# Searching crystals of space group C222 for a target minimum direct gap

This search looks for a minimum direct gap of 6.99 eV, within 0.20 eV, among 9 crystals of space group C222. Each candidate is calculated in turn with HSE06@PBE in GPAW. Before computing these properties, we relaxed each structure with r2SCAN. Each candidate is listed with its known mean atomic mass.

| candidate | mean atomic mass (u) |
|---|---|
| ZnBe2Cl6 | 32.9 |
| Zn3Te2Se | 88.4 |
| ZnBeCd3Te4Se | 100.1 |
| ZrSi2O6 | 27.0 |
| MgZnCd3Te4Se | 101.6 |
| Mg3Te2Se | 67.8 |
| ZnBe2Br6 | 62.5 |
| Zr3HfS8 | 59.1 |
| ZnBe2H6 | 9.9 |

The choice of candidates follows a trend in earlier results for crystals of space group C222. There, a higher mean atomic mass mostly comes with a smaller minimum direct gap.

We compute ZnBe2Br6 first and obtain 4.87 eV. The result is too low. We therefore pick a crystal with a lower mean atomic mass: ZnBe2Cl6, at 32.9 u. It gives 6.29 eV. By a linear estimate, the target corresponds to a mean atomic mass of about 18.3 u. ZnBe2H6, at 9.9 u, is the nearest remaining choice. It yields 6.95 eV. The target, 6.99 eV, is thus met by this crystal. In total the search took three runs.